Our question: which of 12 crystals of two elements has a band gap of 2.3 eV, within 0.2 eV? We calculate the band gap for one candidate at a time, with r2SCAN+rVV10 in the unnamed code. Each candidate's mean atomic mass is known in advance. The table gives it:

| candidate | mean atomic mass (u) |
|---|---|
| KF (P6_3/mmc) | 29.0 |
| SnO2 (I4_1/amd) | 50.2 |
| In3Se (Cu3Au type) | 105.9 |
| LaC2 (I4/mmm) | 54.3 |
| SiO2 (C222_1) | 20.0 |
| ZnS (R3m) | 48.7 |
| LaN (P4/nmm) | 76.5 |
| TeS2 (CdI2 type) | 63.9 |
| CdS (P6_3mc) | 72.2 |
| SnO2 (P4_2/mnm) | 50.2 |
| BaS3 (P-42_1m) | 58.4 |
| PbS (Pnma) | 119.6 |

Among crystals of two elements, a higher mean atomic mass mostly goes with a smaller band gap. This guides our choice.

Candidate one is KF, with a result of 5.8 eV. Since the value exceeds the target, the next candidate should have a higher mean atomic mass. This is LaN, at 76.5 u, which yields 1.7 eV. Draw a straight line through the last two results. It puts the target at a mean atomic mass of about 69.5 u. Of the candidates left, CdS comes nearest, at 72.2 u. It gives 1.6 eV. This is a setback. CdS took us away from the target, against the rule of thumb. The mean atomic mass alone does not decide the result. We go on. With the result below the target, the search moved to TeS2, whose mean atomic mass is lower at 63.9 u, and obtained 0.4 eV. TeS2 did not behave as the rule of thumb predicts. Its result lies further from the target. So more than the mean atomic mass is at play. On to the next step. To bring the value up, the next candidate has a lower mean atomic mass: SnO2 (I4_1/amd) (50.2 u). The result is 2.4 eV. This crystal meets the target, 2.3 eV, and we stop after five runs.